Which pressure brings the lattice parameter a of MoTe2 (P6_3/mmc) to 3.546 Å? We accept results within 0.001 Å. Each run is done with VASP 6.6.1 at the r2SCAN+rVV10 level. Runs are only possible at 0, 0.5, 1 and 1.5 GPa.

We start at 0.5 GPa. The result is 3.538 Å.

So far the result is too low. From physics, pressure usually shortens the lattice parameters. The next setting is chosen on the side this points to. 0 GPa gives 3.546 Å. This value is close enough to the target of 3.546 Å. The search took two runs.